Using HSE06 calculations in VASP, one crystal at a time, we look among 16 crystals that contain tellurium for a band gap of 0.88 eV, within 0.08 eV. We start from structures that had already been relaxed with r2SCAN.

For each candidate we already know the mean atomic mass, as shown in the following table.

```
candidate           mean atomic mass (u)
ZnCd3Te2Se2 (P3m1)                   102
Zn2TeSe (P3m1)                        84
Zn2TeS (P3m1)                         73
Ge8Te4SeS3 (R-3m)                     79
ZnCu2GeTe2Se2 (P1)                    85
ZnCuTe2 (P3m1)                        96
In3Tl5Te4 (P3m1)                     156
Hg2TeSe (I-42d)                      152
Ga2TeS (Fmmm)                         75
Ga2TeS2 (I4_1md)                      66
Sn6Te2SeS3 (C2/m)                     95
Ga2Te5 (I4/m)                        111
CdCu2SnTe4 (Aem2)                    109
Zn5TeS4 (I-4m2)                       58
HgPb3Te4 (Pm-3m)                     167
Cd3HgTe2S2 (P3m1)                    107
```

Earlier results for crystals that contain tellurium show that mean atomic mass and band gap mostly move in opposite directions, so that a higher mean atomic mass tends to go with a smaller value of band gap. We use this to guide the choice among the candidates.

First we calculate ZnCuTe2 and obtain a band gap of 0.00 eV. That falls short, so we pick a candidate with a lower mean atomic mass, namely Ga2TeS2 (66 u), which yields 3.06 eV. Joining the last two results by a straight line, we expect the target near a mean atomic mass of 87 u. The closest remaining candidate is ZnCu2GeTe2Se2, at 85 u, which yields 0.86 eV. The result meets the condition, so this is the crystal sought, found after three runs.